This search looks among 11 crystals of space group C2/m for a density of 5.301 g/cm³ within 0.100 g/cm³. Candidates are taken one by one, and each is calculated with r2SCAN+rVV10 in the unnamed plane-wave code. Each candidate is listed with its mean atomic mass, which is known beforehand.

| candidate | mean atomic mass (u) |
|---|---|
| Co3RuSi8 | 41.9 |
| BiI | 167.9 |
| Co2As2O7 | 34.5 |
| FeRu5Sn6 | 106.1 |
| Mg4Zn2CdO7 | 32.3 |
| HfSn3Se2S6 | 73.7 |
| H4C9N2O | 9.8 |
| HfSnSeS3 | 78.7 |
| NiH2O2 | 18.5 |
| Y6AlN7 | 47.0 |
| ZrTi5N6 | 34.6 |

Among crystals of space group C2/m, a higher mean atomic mass has mostly gone with a higher density in earlier results. This guides which candidate to try next.

Starting with ZrTi5N6, we obtain 5.792 g/cm³.

The result lies above the target, so we pick NiH2O2, whose mean atomic mass of 18.5 u is lower. Its result is 4.103 g/cm³.

A linear estimate from the last two results places the target near a mean atomic mass of 29.9 u. The nearest remaining candidate is Mg4Zn2CdO7 (32.3 u), which yields 5.386 g/cm³.

With this result inside the tolerance, the search stops here, after three runs.